Sought here is the pressure that gives HgSn2Pb2Te5 (P4mm) a volume per atom of 29.69 Å³ within 0.10 Å³. The values come from PBEsol in GPAW. Runs are possible only at 0, 1, 2 and 4 GPa.

With 0 GPa as the starting point, the value is 30.25 Å³. So far the result is too high. Because pressure lowers the volume per atom, the search turns to 2 GPa. The run there gives 29.07 Å³. A straight line through the last two runs reaches the target at about 0.9 GPa. The nearest available setting, 1 GPa, gives 29.64 Å³. This falls within the tolerance, so the search for 29.69 Å³ ends with three runs.